Finding a target surface energy among films with (10-10) faces

Which of 12 films with (10-10) faces has a surface energy of 0.72 J/m², within 0.10 J/m²? The surface energy is calculated for one candidate at a time, with MACE-MPA-0 in MACE. From earlier calculations, we already have the mean nearest-neighbour distance for each candidate:

| candidate | crystal structure | film | mean nearest-neighbour distance (Å) |
|---|---|---|---|
| Pb6Te5Se(10-10) | P-3m1 | 7.8 Å | 3.03 |
| CoNi2Si6(10-10) | P-3m1 | 6.5 Å | 2.30 |
| ZrHfC2(10-10) | R-3m | 5.7 Å | 2.14 |
| Al5GaN6(10-10) | P31m | 9.4 Å | 1.86 |
| GaAg2(10-10) | P-62m | 13.6 Å | 2.75 |
| Ti2NCl(10-10) | P-3m1 | 7.9 Å | 2.18 |
| Hf2InC(10-10) | P6_3/mmc | 5.8 Å | 2.42 |
| NiAs(10-10) | NiAs type | 12.5 Å | 2.42 |
| Al5InSb6(10-10) | P31m | 6.5 Å | 2.67 |
| ZrVC2(10-10) | R-3m | 4.5 Å | 2.03 |
| MgZn5O6(10-10) | P31m | 4.9 Å | 1.92 |
| FeGe(10-10) | P6/mmm | 9.9 Å | 2.45 |

Among films with (10-10) faces, a larger mean nearest-neighbour distance mostly goes with a lower surface energy. Earlier results show this. We use it to pick the next candidate. The first candidate is Al5GaN6(10-10). Its surface energy comes out at 2.09 J/m². Too high. We move to a larger mean nearest-neighbour distance and pick CoNi2Si6(10-10) (2.30 Å). The result is 1.43 J/m². By a straight line through the last two points, the target needs a mean nearest-neighbour distance near 2.77 Å. GaAg2(10-10) is closest, at 2.75 Å, and gives 0.75 J/m². This is within the tolerance. It is the crystal we were looking for.